Matching a target transverse speed of sound within crystals of the Cu3Au type

The aim is to find, among 14 crystals of the Cu3Au type, a crystal with a transverse speed of sound of 2.10 km/s, to within 0.07 km/s. Each candidate is calculated in turn with PET-OMat-S in UPET.

The table shows the mean atomic mass, which is known for all candidates.

```
candidate  mean atomic mass (u)
NbRu3                     99.03
YPd3                     102.04
Co3Pt                     92.97
Cd3Ni                     98.98
LaGa3                     87.02
Fe3Pt                     90.65
YGa3                      74.52
ScGa3                     63.53
FePt3                    160.27
Ni3Au                     93.26
MgAu3                    153.80
Co3Pd                     70.80
ZnAu3                    164.07
ScSi3                     32.30
```

Among crystals of the Cu3Au type, a higher mean atomic mass has mostly gone with a lower transverse speed of sound in earlier results. This guides which candidate I try next. Starting with Ni3Au, I obtain 2.35 km/s. Above the target, so the next candidate should have a higher mean atomic mass. NbRu3, at 99.03 u, gives 3.22 km/s. Contrary to the rule of thumb, the result for NbRu3 drifted away from the target. The mean atomic mass is not the only factor. Since the result is too high, FePt3, whose mean atomic mass is higher at 160.27 u, was calculated next, giving 2.12 km/s. That puts it within the tolerance of the target, so this is the crystal sought, found after three runs.